Target: a formation energy of -0.942 eV/atom within 0.080 eV/atom, among 9 crystals that contain barium. Each candidate was calculated individually with PBE using CP2K. Values of the mean nearest-neighbour distance from earlier calculations are collected below for all candidates.

<table>
<tr><th>candidate</th><th>structure</th><th>mean nearest-neighbour distance (Å)</th></tr>
<tr><td>Ba2CdOsO6</td><td>Fm-3m</td><td>2.181</td></tr>
<tr><td>BaSn2PbO6</td><td>P4/mmm</td><td>2.262</td></tr>
<tr><td>BaHf2PbO6</td><td>I-42m</td><td>2.236</td></tr>
<tr><td>BaPd2As2</td><td>P4/mmm</td><td>2.781</td></tr>
<tr><td>Ba2SnPbO6</td><td>C2/m</td><td>2.256</td></tr>
<tr><td>Ba2HfPbO6</td><td>Fm-3m</td><td>2.277</td></tr>
<tr><td>Ba4Nb2AlFeO12</td><td>Amm2</td><td>2.137</td></tr>
<tr><td>Ba2TiTaO6</td><td>P4/mmm</td><td>2.195</td></tr>
<tr><td>Ba3ZrSn2O9</td><td>P4/mmm</td><td>2.283</td></tr>
</table>

Earlier results for crystals that contain barium show that those with a larger mean nearest-neighbour distance mostly have a higher formation energy. This trend guided the choice of candidates.

The first candidate is Ba2HfPbO6, with a formation energy of -2.554 eV/atom.

This is below the target, so a crystal with a larger mean nearest-neighbour distance was chosen next: BaPd2As2, whose mean nearest-neighbour distance is 2.781 Å. It gives -0.705 eV/atom.

The result is too high. The next candidate, Ba3ZrSn2O9, has a smaller mean nearest-neighbour distance (2.283 Å) and gives -2.475 eV/atom.

The search was stopped after three runs. According to the results so far and the rule used to select candidates, the sought crystal should have a mean nearest-neighbour distance in the range 2.283 Å to 2.781 Å. No untried candidate lies in this range, and the closest value obtained was -0.705 eV/atom, for BaPd2As2.